This section determines, by PBE calculations in VASP 6.6.1, the pressure that brings the volume per atom of Zn2PbSbP (P4mm) to 25.403 Å³ with a tolerance of 0.100 Å³. Only the settings 0, 1, 2, 3 and 4 GPa are available for these runs.

At 4 GPa, the starting point, the result is 23.888 Å³. It is known that pressure lowers the volume per atom. With the present value too low, the search therefore moves to 3 GPa, which returns 24.339 Å³. Fitting a straight line to the last two results puts the target at roughly 0.6 GPa. The closest setting that can be used is 1 GPa, and it gives 25.435 Å³. This falls within tolerance, so the search is complete after three runs.